### Screening crystals of space group R-3m for a target minimum direct gap

Here is how I searched 10 crystals of space group R-3m for a minimum direct gap of 0.73 eV, within 0.10 eV. The runs used LDA in GPAW 26.7.0, one candidate at a time.

From earlier calculations, the candidates have the following formation energies.

```
candidate,formation energy (eV/atom)
SrHfN2,-1.7200
NiO2,-0.9686
Ca2AsBr,-1.7248
Ca2AsCl,-1.7860
NaInF4,-2.7949
NaTlF4,-2.3558
RbScSe2,-1.6564
SiSn3S8,-0.5525
Sr2PI,-1.6212
NaGaF4,-2.7813
```

Earlier results help here. For crystals of space group R-3m, those with a higher formation energy mostly show a smaller minimum direct gap. So the formation energy guides the search. I started with NaInF4, which gave 4.53 eV. That is too high, so I picked a crystal with a higher formation energy: NiO2, at −0.9686 eV/atom. It gave 1.15 eV. The last two results, on a straight line, call for a formation energy near −0.7417 eV/atom. Among the remaining crystals, SiSn3S8 is closest with −0.5525 eV/atom. Its result was 0.81 eV. That matches 0.73 eV within the tolerance. This is the one. It took three runs.